So for NaSbTe2 (R-3m), we're looking for the share of Te replaced by Se where the density comes out at 5.598 g/cm³, within 0.020 g/cm³. The runs are LDA, done in GPAW. Runs are possible at 0, 25, 50, 75 and 100 %. That's the full list.

First run: 75 %. Result: 5.288 g/cm³.

That's too low. One run doesn't tell us which way to go. So we try 25 % next. It gives 5.512 g/cm³.

Draw a straight line through the last two runs. It hits the target at about 6 %. The nearest setting we can use is 0 %. There we get 5.601 g/cm³.

This one is within the tolerance. So we are finished. It took three runs.